The task is to find the strain along the line at right angles to a shortest lattice vector under uniaxial stress that brings the mean nearest-neighbour distance of WMoS4 (single layer) to 2.3871 Å, within 0.0008 Å. Each run is a calculation with Stillinger-Weber in LAMMPS. Only the settings -1.5, -0.75, 0, +0.75 and +1.5 % are available for the calculations.

At 0 %, the calculation gives 2.3838 Å. We have a value that is too low. It is known that stretching a crystal usually moves its atoms apart. That points the search toward +1.5 %. With +1.5 % we obtain 2.3897 Å. A linear estimate from the last two runs gives about +0.84 %. The nearest setting we can use is +0.75 %. There the value is 2.3874 Å. The value matches the target within the tolerance. The search is complete after three runs.

The table that follows repeats each run described above. The runs are given in the order in which they were made.

```
strain (%)	mean nearest-neighbour distance (Å)
0	2.3838
1.5	2.3897
0.75	2.3874
```